The aim was to find, among 11 films with (110) faces that contain silicon, a crystal whose ionisation energy equals 4.833 eV to within 0.200 eV. Each candidate was calculated in turn using PBEsol in Quantum ESPRESSO 7.5. The band gap of each candidate, as obtained in earlier calculations, appears in the table below.

| candidate | crystal structure | film | band gap (eV) |
|---|---|---|---|
| Si3SO5(110) | – | 11 Å, S at the surface | 2.993 |
| Si(110) | C2/m | 10.2 Å, H-capped | 1.366 |
| Y2Si2O7(110) | C2/m | 10.7 Å | 4.282 |
| SnSiO4(110) | C222_1 | 5.1 Å | 2.677 |
| Mg2Si(110) | antifluorite | 8.9 Å | 0.525 |
| SiGe(110) | zinc blende | 9.8 Å, H-capped | 0.980 |
| SiCO4(110) | C222_1 | 13.3 Å | 2.884 |
| HfNiSi(110) | half-Heusler | 4.0 Å | 0.220 |
| NaSi2N3(110) | Cmc2_1 | 9.5 Å | 3.113 |
| Si3Sn(110) | C2/m | 7.7 Å, H-capped | 1.528 |
| CsKSiF6(110) | F-43m | 9.1 Å | 6.619 |

The selection relied on a trend seen in earlier results for films with (110) faces that contain silicon, in which a larger band gap usually accompanies a higher ionisation energy.

The search started with Mg2Si(110), yielding 3.881 eV. The result lies below the target. The next candidate, Si3Sn(110), has a larger band gap (1.528 eV) and gave 4.968 eV. The search therefore converged on Si3Sn(110), which gave 4.968 eV, after two runs.